Search over strain along [110] under uniaxial stress for a target phonon-limited electron mobility at 300 K along the stress of ZrPtGe (half-Heusler)

The question is which strain along [110] under uniaxial stress brings the phonon-limited electron mobility at 300 K along the stress of ZrPtGe (half-Heusler) to 60 cm²/(V s) within 1 cm²/(V s). It is answered by runs with PBEsol in Quantum ESPRESSO. For the mobility, the bands were fitted to HSE06 in VASP, and the electron–phonon couplings come from a GGA in Quantum ESPRESSO. Runs are possible only at -3, -2, -1 and 0 %.

The search begins at 0 %, which gives 65 cm²/(V s).

The first run used an end setting. Its result is too high. So the remaining candidates all lie on one side. The run at -2 % comes next. It yields 57 cm²/(V s).

The linear estimate from the last two runs is about -1.2 %. The next run uses the nearest available setting, -1 %, and gives 60 cm²/(V s).

This is within the tolerance of the target. The search ends with three runs in total.

The table lists each run described above, in order.

| strain (%) | phonon-limited electron mobility at 300 K along the stress (cm²/(V s)) |
|---|---|
| 0 | 65 |
| -2 | 57 |
| -1 | 60 |